# How to find the biaxial strain in the (001) plane that gives CoNi2Sn6 (I4/mmm) a wanted density

At which biaxial strain in the (001) plane does the density of CoNi2Sn6 (I4/mmm) reach 8.438 g/cm³, within 0.020 g/cm³? We answer this with calculations using PBEsol in VASP. Runs are available at -2.4, -1.6, -0.8 and 0 % and at no other settings.

Our starting point is 0 %, which gives 8.394 g/cm³. The result is too low, and stretching a crystal usually lowers its density. Following that, we choose -1.6 % for the next run and obtain 8.550 g/cm³. The straight line through our last two points crosses the target near -0.45 %. Running at -0.8 %, the closest setting, gives 8.471 g/cm³. The search ends without a match. The settings -0.8 % and 0 % sit next to each other, and the target of 8.438 g/cm³ falls between their results, yet both miss the tolerance. Of the two, -0.8 % comes closest with 8.471 g/cm³. If we draw a straight line between the two results, it meets the target at roughly -0.46 %.